We want to find the strain along the line at right angles to a shortest lattice vector under uniaxial stress at which Bi3Sb3Te6Se2S (single layer) has a band gap of 0.95 eV, to within 0.01 eV. The calculations use PBE in VASP. In this set of calculations, runs are possible at 0, +1.5, +3 and +4.5 % and nowhere in between.

Starting at 0 %, we obtain 0.97 eV. We started at the edge of the range and landed too high. From here the search can only go one way, so we try +1.5 %. This gives 0.91 eV. There is no setting that meets the target. It lies between the results for 0 % and +1.5 %, and neither is close enough. We keep 0 % as the closest, with 0.97 eV, and note that a linear interpolation gives about +0.5 % for 0.95 eV.